Search among 10 films with (100) faces that contain nitrogen for an electron affinity of 3.6 eV, within 0.1 eV. Each electron affinity is calculated separately, with PBEsol in the unnamed plane-wave code. Below is the mean nearest-neighbour distance for each candidate, taken from earlier calculations.

| candidate | crystal structure | film | mean nearest-neighbour distance (Å) |
|---|---|---|---|
| AlGa2N3(100) | Imm2 | 6.3 Å | 1.85 |
| MgGeN2(100) | Pna2_1 | 5.5 Å | 1.83 |
| SiGeN2O(100) | P2_1 | 9.6 Å | 1.68 |
| Sc4AlN5(100) | I4/m | 3.5 Å | 2.04 |
| AlIn2BN4(100) | I-4 | 11.4 Å | 1.71 |
| Cs2NF(100) | – | 7 Å, Cs at the surface | 2.55 |
| Mg2SiSnN4(100) | I-4 | 9.4 Å | 1.86 |
| NaScZn4N4(100) | P2/m | 5.8 Å | 2.05 |
| Hf2N2O(100) | C2/m | 4.4 Å | 2.03 |
| TaZn2N3(100) | Cmc2_1 | 14.6 Å | 1.94 |

In films with (100) faces that contain nitrogen, the electron affinity is mostly smaller where the mean nearest-neighbour distance is larger. Earlier results show this, and we use it to choose. First candidate: SiGeN2O(100), giving 3.9 eV. The result is above the target. So the next pick is AlIn2BN4(100), with a larger mean nearest-neighbour distance of 1.71 Å. It gives 4.7 eV. The result for AlIn2BN4(100) moved away from the target. This goes against the rule of thumb. So the mean nearest-neighbour distance is not all that counts. The search goes on. Since the result is too high, the next candidate has a larger mean nearest-neighbour distance. This is NaScZn4N4(100), with 2.05 Å. Its result: 2.9 eV. Linear estimate from the last two results: a mean nearest-neighbour distance of about 1.92 Å. The nearest remaining candidate is TaZn2N3(100) (1.94 Å). Result: 3.6 eV. The result is within the tolerance. The search ends with this crystal.